The aim is to find the strain along [010] under uniaxial stress at which ZrCl4 (P2/c) has a minimum direct gap of 3.61 eV, to within 0.01 eV. I use PBE+D3(BJ) in VASP. Available settings: -4.5, -3, -1.5 and 0 %. Calculations at other settings are not possible.

Run one, at −1.5 %: 3.57 eV.

The value falls short of the target. With only one run I cannot tell which way to go, so I try −4.5 %, which gives 3.47 eV.

A linear estimate from the two latest runs gives about −0.3 %. The closest setting I can use is 0 %. It gives 3.61 eV.

This meets the target within the tolerance, which ends the search after three runs.